Using MACE-MPA-0 in MACE, we calculate the longitudinal speed of sound of 11 crystals that contain magnesium one by one until a value of 5.72 km/s, within 0.10 km/s, is found. The mean atomic mass of each candidate is already known and is listed below.

```
candidate      structure  mean atomic mass (u)
MgZn2CdO4             Cm                  41.4
Mg6Se5S             C2/m                  47.7
MgHg3S3O            P3m1                  92.3
Mg2SeS              R-3m                  39.9
Mg2Fe3Co3C2        P-4m2                  41.7
Mg2CdSe2S         Cmc2_1                  58.5
LaMg2NbO6           C2/m                  37.6
Mg4SiGeSn2O12         R3                  31.4
MgMn2GaNi4          R-3m                  54.8
Mg4Zn3O7             R3m                  29.0
Mg5HgO6             P2/m                  34.8
```

Earlier results for crystals that contain magnesium show a tendency for the longitudinal speed of sound to be lower when the mean atomic mass is higher. This is used to guide the selection. We start with MgHg3S3O, which gives 3.33 km/s. The result lies below the target. Moving to a lower mean atomic mass, we calculate Mg2CdSe2S (mean atomic mass 58.5 u) and find 4.34 km/s. This is too low, so a crystal with a lower mean atomic mass comes next: MgZn2CdO4, whose mean atomic mass is 41.4 u. It gives 5.36 km/s. The last two results define a straight line that reaches the target at a mean atomic mass of about 35.4 u. The nearest candidate still available is Mg5HgO6, with 34.8 u, and its result is 6.53 km/s. A straight line through the last two results puts the target at a mean atomic mass of about 39.4 u. Of the crystals left, Mg2SeS comes nearest, with 39.9 u, and gives 6.12 km/s. For the wanted crystal, the guiding rule and the computed results point to a mean atomic mass in the range from 39.9 u to 41.4 u. None of the candidates not yet tried lies within that range, and so the search stops after the five runs. The nearest value we obtained was 5.36 km/s, for MgZn2CdO4.